### Dependence of the mean nearest-neighbour distance of CdHgTeS (P3m1) on biaxial strain in the (0001) plane

At what biaxial strain in the (0001) plane does the mean nearest-neighbour distance of CdHgTeS (P3m1) reach 2.6337 Å within 0.0006 Å? Runs with SevenNet-l3i5 in SevenNet settle this. Calculations are available only at -1.5, -1, -0.5 and 0 %, so the answer must be chosen from these settings.

At 0 %, the starting point, the result is 2.6453 Å.

The value so far is too high. Since stretching a crystal usually moves its atoms apart, the next run uses −1 %, which gives 2.6374 Å.

From a linear estimate based on the last two runs, the target should lie near −1.47 %. The run at −1.5 %, the nearest available setting, gives 2.6335 Å.

This meets the target of 2.6337 Å within the tolerance, and no further runs are needed.